Search among crystals that contain magnesium for a given minimum direct gap

The 11 crystals that contain magnesium considered here are calculated one at a time with PBE in FLEUR, until one gives a minimum direct gap of 1.307 eV within 0.090 eV.

Each candidate's mean atomic mass, known beforehand, is given in the table below.

| candidate | mean atomic mass (u) |
|---|---|
| Mg2SiO4 (spinel) | 20.10 |
| LaMgTlMoO6 (F-43m) | 55.95 |
| MgTe (wurtzite) | 75.95 |
| MgSnO3 (R-3) | 38.20 |
| CaMgS2 (R-3m) | 32.13 |
| MgZn5O6 (Cm) | 37.27 |
| MgZrN2 (R-3m) | 35.89 |
| MgSnO3 (cubic perovskite) | 38.20 |
| MgCdGe2O6 (R3) | 37.80 |
| KMgSb (P4/nmm) | 61.72 |
| Mg6HgS7 (R-3m) | 40.77 |

Earlier results for crystals that contain magnesium show that those with a higher mean atomic mass mostly have a smaller minimum direct gap. This guides the choice of candidate.

MgZrN2 is taken first. Its minimum direct gap is 2.074 eV.

With the result above the target, Mg6HgS7 follows, having a mean atomic mass of 40.77 u, which is higher. Its result is 1.325 eV.

That result is within the tolerance, and this crystal is therefore the one sought.